One candidate at a time, calculations with r2SCAN in VASP determine the effective electron mass until one of 8 crystals that contain silicon gives 0.283 mₑ within 0.020 mₑ.

Earlier calculations give the band gap of each candidate, as the following table lists.

<table>
<tr><th>candidate</th><th>structure</th><th>band gap (eV)</th></tr>
<tr><td>SiGe2Sn3N8</td><td>Pm</td><td>1.46</td></tr>
<tr><td>Si3CN4</td><td>Pm</td><td>1.31</td></tr>
<tr><td>Ti2SiSnO8</td><td>Imm2</td><td>2.08</td></tr>
<tr><td>SiGeSn2O8</td><td>C2</td><td>3.30</td></tr>
<tr><td>Si3GeC2</td><td>Cmc2_1</td><td>1.44</td></tr>
<tr><td>Be2SiSnSb2As2</td><td>P1</td><td>0.40</td></tr>
<tr><td>SiCO4</td><td>F-43m</td><td>6.28</td></tr>
<tr><td>SiO2</td><td>Fd-3m</td><td>6.04</td></tr>
</table>

For crystals that contain silicon, earlier results link a larger band gap to a larger effective electron mass in most cases. The choice of the next candidate follows this trend.

Starting with Si3GeC2, the search obtains 0.308 mₑ.

The result exceeds the target. The search moves to a smaller band gap and takes Si3CN4 (1.31 eV), which gives 0.525 mₑ.

Contrary to the rule of thumb, the value for Si3CN4 lies further from the target, so other factors besides the band gap play a part. Since the value lies above the target, the search picks Be2SiSnSb2As2, whose band gap of 0.40 eV is smaller. It gives 0.276 mₑ.

With this match, the search concludes after three runs.